### Biaxial strain in the (0001) plane as a control on the density of InSb (wurtzite)

We search for the biaxial strain in the (0001) plane that brings the density of InSb (wurtzite) to 5.774 g/cm³ within 0.009 g/cm³, using PBEsol in VASP. Runs are available at -1.5, -1, -0.5 and 0 % and at no other setting.

The search begins at 0 %, which gives 5.666 g/cm³. It is known that stretching a crystal usually lowers its density. As the present result is too low, the search continues with −0.5 % and finds 5.708 g/cm³. From the last two runs, a linear estimate puts the target at about −1.29 %. The run at −1.5 %, the nearest available setting, returns 5.793 g/cm³. The target lies between the results at −1.5 % and −0.5 %, so we run at −1 %, between them. It gives 5.750 g/cm³. The search ends without a suitable setting. The target of 5.774 g/cm³ lies between the results for −1.5 % and −1 %, which are neighbours, but neither falls within the tolerance. The closest is −1.5 %, with 5.793 g/cm³, and a straight line between the two results reaches the target at about −1.28 %.

The following table records all runs of this study in the sequence in which we perform them.

| strain (%) | density (g/cm³) |
|---|---|
| 0 | 5.666 |
| −0.5 | 5.708 |
| −1.5 | 5.793 |
| −1 | 5.750 |